At which strain along [001] under uniaxial stress does the band gap of Cu3N (ReO3 type) come to 0.802 eV, within 0.007 eV? Calculations with HSE06 in VASP 6.6.1 are used to answer this. The geometries were taken from an earlier relaxation with PBEsol. Calculations are available only at the following settings: -3.6, -2.4, -1.2 and 0 %.

A first calculation at 0 % gives 0.885 eV.

The first run was made at a setting at one end of the range, and its value was too high, so only settings on one side remain. The next run therefore uses -2.4 %, which gives 0.797 eV. This value is acceptable, being within the tolerance, and the search concludes with two runs in all.